A minimum optical phonon frequency of 124 cm⁻¹ is wanted, within 3 cm⁻¹. The candidates are 14 crystals that contain nickel. Each is calculated in turn, with PET-OMat-S in UPET. Earlier work provides bulk modulus for each candidate, as listed in the following table.

| candidate | structure | bulk modulus (GPa) |
|---|---|---|
| NiW | P4/mmm | 241.9 |
| LaNiAg | P-62m | 70.9 |
| Co2NiRu3 | Cmmm | 234.4 |
| FeCoNiPd | Pmmm | 179.3 |
| NiCu2Sn | Amm2 | 125.7 |
| Ti4NiP | P4/mcc | 142.3 |
| Zn5Ni4Pt | C2/m | 151.9 |
| MnFe2Ni9 | Cmmm | 172.7 |
| Co3Ni3Cu2 | P-4m2 | 184.8 |
| Ni5Ir3 | Cmm2 | 243.1 |
| Co4NiRh | Cm | 160.0 |
| Zn4Ni | Im-3m | 68.7 |
| AlNi6Pt | P4/mmm | 194.7 |
| Ni2PdPt | I-4m2 | 194.5 |

The choice is guided by earlier results for crystals that contain nickel. In these, a higher bulk modulus mostly went with a higher minimum optical phonon frequency.

The first candidate is Zn5Ni4Pt. Its minimum optical phonon frequency comes out as 71 cm⁻¹. The value is too low. The next candidate, Co2NiRu3, has a higher bulk modulus (234.4 GPa). For it, 132 cm⁻¹ is obtained. The result is too high. A lower bulk modulus is therefore sought. AlNi6Pt is chosen (194.7 GPa), and it gives 124 cm⁻¹. This is the crystal that was looked for, and the search ends.